## A screen of crystals that contain scandium for a target band gap

Among 10 crystals that contain scandium, one with a band gap of 2.534 eV is sought. The tolerance is 0.100 eV. Calculations run one by one with VASP 6.6.1 and r2SCAN. The crystal structures had been relaxed beforehand with PBEsol.

Already known for all candidates is the mean atomic mass. It appears in the table.

| candidate | mean atomic mass (u) |
|---|---|
| ScInN2 (Pmma) | 47 |
| Sc2Zn3O6 (R3m) | 35 |
| Na2ScInF6 (Fm-3m) | 32 |
| ScAl5Ag6O12 (P-31m) | 42 |
| ScSbSe3 (R3m) | 81 |
| ScAlTe2H2 (Pmm2) | 55 |
| ScTaGe2O6 (Fm-3m) | 47 |
| ScFeBi2O6 (C2/m) | 61 |
| ScP (rock salt) | 38 |
| ScAu (CsCl type) | 121 |

For crystals that contain scandium, the mean atomic mass and the band gap tend to move in opposite directions. A higher mean atomic mass usually means a smaller band gap. The search uses this pattern.

The calculation for ScTaGe2O6 comes first. Its band gap is 1.996 eV.

The target is higher. Hence Sc2Zn3O6 is tried, whose mean atomic mass is lower at 35 u. Its value is 2.511 eV.

This result meets the target of 2.534 eV. The search ends with this crystal.